# Step by step: choosing the biaxial strain in the (001) plane for a wanted density in Ta2WMo2 (I4mm)

Our goal was a density of 14.970 g/cm³, within 0.030 g/cm³, for Ta2WMo2 (I4mm). The question was which biaxial strain in the (001) plane gave this, and we found out by calculation with PBEsol in VASP. We could only run calculations at -1.5, -0.75, 0, +0.75 and +1.5 %, so we limited the search to these settings.

At -1.5 %, the first calculation gave 15.397 g/cm³.

At this point the value was too high. We knew that stretching a crystal usually lowers its density, so we chose 0 % as the next setting, on the side that this pointed to. It gave 15.121 g/cm³.

The last two runs defined a straight line, which met the target at about +0.82 %. We chose +0.75 % as the nearest setting, and it gave 14.979 g/cm³.

This was within the tolerance, so the search stopped here.